### Search over share of Se replaced by Te for a target density of In2SeS (R3m)

The target was a density of 5.12 g/cm³ for In2SeS (R3m), with a tolerance of 0.01 g/cm³, and the setting to find was the share of Se replaced by Te. All runs used PBE+D3(BJ) in the unnamed code. Only the settings 0, 33.3, 66.7 and 100 % were available for runs, so I could not check anything in between.

At 0 %, the first result was 5.09 g/cm³. The result from the first run, made at an end setting, was too low. Because no setting existed past that end, the search could only continue in one direction, and 33.3 % gave 5.14 g/cm³. The target of 5.12 g/cm³ could not be reached with the available settings. It sat between the results for the adjacent settings 0 % and 33.3 %, neither of which was within the tolerance. 33.3 % was the closer one, at 5.14 g/cm³, and linear interpolation suggested about 20 %.